# A chosen density of states near the Fermi level sought among films with (100) faces that contain tungsten

Target: a density of states near the Fermi level of 1.20 states/eV per atom within 0.04 states/eV per atom, among 11 films with (100) faces that contain tungsten. Each candidate is calculated in turn with PBEsol in GPAW. Below are the mean nearest-neighbour distances of all candidates, as calculated earlier.

| candidate | crystal structure | film | mean nearest-neighbour distance (Å) |
|---|---|---|---|
| Ga5W2(100) | P4/mbm | 4.5 Å | 2.515 |
| Ti2W3(100) | C2/m | 12.9 Å | 2.616 |
| CoW2B2(100) | Immm | 7.9 Å | 2.054 |
| NbW(100) | Cmmm | 6.4 Å | 2.642 |
| Ta2Nb3WC6(100) | C2/m | 14.1 Å | 2.161 |
| WSiGe(100) | I4mm | 4.9 Å | 2.510 |
| WAs2(100) | C2/m | 7.9 Å | 2.557 |
| TaWGe4(100) | Cmmm | 4.7 Å | 2.634 |
| NiW2(100) | I4/mmm | 8.0 Å | 2.555 |
| W2MoSi4Ge2(100) | Fmm2 | 6.9 Å | 2.544 |
| Ta2NbW3(100) | – | 10 Å, Nb at the surface | 2.694 |

The search is guided by earlier results for films with (100) faces that contain tungsten: where the mean nearest-neighbour distance is larger, the density of states near the Fermi level is mostly higher as well.

First candidate: NiW2(100), 0.87 states/eV per atom.

Since the target is undershot, the next candidate is Ta2NbW3(100), whose mean nearest-neighbour distance is larger at 2.694 Å, and it returns 1.30 states/eV per atom.

The last two results, joined linearly, point to a mean nearest-neighbour distance of about 2.662 Å. Of those left, NbW(100) is closest (2.642 Å). Result 1.82 states/eV per atom.

Contrary to the rule of thumb, NbW(100) moved the result away from the target. Something besides mean nearest-neighbour distance matters here. The search goes on. Since the result exceeds the target, the search turns to Ti2W3(100), whose mean nearest-neighbour distance is smaller, at 2.616 Å. Its result is 1.20 states/eV per atom.

This crystal is the one looked for, and the search ends here.